Screening crystals that contain oxygen for a target band gap

The aim is to identify which of 14 crystals that contain oxygen has a band gap of 5.23 eV, within 0.20 eV. The band gap is calculated for one candidate at a time, using r2SCAN in GPAW.

Values of the formation energy from earlier calculations are available for each candidate and are shown in the table below.

<table>
<tr><th>candidate</th><th>structure</th><th>formation energy (eV/atom)</th></tr>
<tr><td>HfGeO4</td><td>P2_1/c</td><td>−2.7111</td></tr>
<tr><td>Zn2Al3InO8</td><td>R-3m</td><td>−2.5381</td></tr>
<tr><td>BaSn2PbO6</td><td>Pmm2</td><td>−2.0085</td></tr>
<tr><td>YAlO3</td><td>R-3c</td><td>−3.6019</td></tr>
<tr><td>SrZr2PbO6</td><td>P4/mmm</td><td>−3.1151</td></tr>
<tr><td>Al2SnPbO6</td><td>I-42m</td><td>−2.1677</td></tr>
<tr><td>SiGeO4</td><td>Pc</td><td>−2.3137</td></tr>
<tr><td>HfSiGe2Sn4O16</td><td>Fmmm</td><td>−2.1295</td></tr>
<tr><td>ScCuSn2O6</td><td>Amm2</td><td>−1.7421</td></tr>
<tr><td>Ba2ZnB2O6</td><td>R-3m</td><td>−2.6958</td></tr>
<tr><td>BaSrZrHfO6</td><td>P4/mmm</td><td>−3.6003</td></tr>
<tr><td>Sr3Mn2O8</td><td>R-3m</td><td>−2.5312</td></tr>
<tr><td>Na2GeO3</td><td>Cmc2_1</td><td>−1.9288</td></tr>
<tr><td>SrRuO3</td><td>I4/mcm</td><td>−2.0409</td></tr>
</table>

In earlier results for crystals that contain oxygen, those with a higher formation energy have mostly shown a smaller band gap. The search makes use of this relation when selecting candidates.

Na2GeO3 is taken as the first candidate. The calculated band gap is 3.77 eV. As the result is too low, a candidate with a lower formation energy is taken next. For SiGeO4 (−2.3137 eV/atom), the calculation gives 5.13 eV. The value agrees with the target of 5.23 eV within the tolerance, so this crystal is the one being looked for.